Which of 8 films that contain germanium has an ionisation energy of 4.2 eV, to within 0.1 eV? Candidates are calculated one after another with LAK in VASP. Relaxation of the crystal structures had been carried out beforehand with PBE.

Earlier calculations provide the band gap for every candidate, as given in the following table.

```
candidate        crystal structure                    film  band gap (eV)
SiGe2Sn(11-20)                 R3m         6.3 Å, H-capped            1.7
GeSe2(110)                   I-42d                  15.0 Å            1.9
CaGaGeH(11-20)                P3m1                   4.2 Å            0.7
SiGeO4(010)                   Cmmm                  15.5 Å            2.8
MgGeN2(100)                 Pna2_1                  13.9 Å            1.8
Ge3TeSeS(010)                   Cm                   6.0 Å            1.0
SiGe(110)              zinc blende         9.9 Å, H-capped            1.7
Mg2TiGeO6(0001)                  –  9 Å, Ge at the surface            3.9
```

Earlier results for films that contain germanium show that those with a larger band gap mostly have a higher ionisation energy. This trend guides the choice of the next candidate. The search begins with Mg2TiGeO6(0001), for which the calculated ionisation energy is 7.6 eV. That is too high, so the next candidate has a smaller band gap: SiGe(110), at 1.7 eV. It gives 4.8 eV. Linear estimation from the two latest results points to a band gap near 1.2 eV. The remaining candidate closest to this is Ge3TeSeS(010) (1.0 eV), for which the result is 5.1 eV. Contrary to expectation, Ge3TeSeS(010) gives a value further from the target. The band gap is evidently not the only factor, and the search proceeds. With the value too high, CaGaGeH(11-20) is chosen next for its smaller band gap of 0.7 eV. The calculation returns 4.2 eV. This lies within the tolerance around the target of 4.2 eV, so this crystal is the one sought. The search required four runs.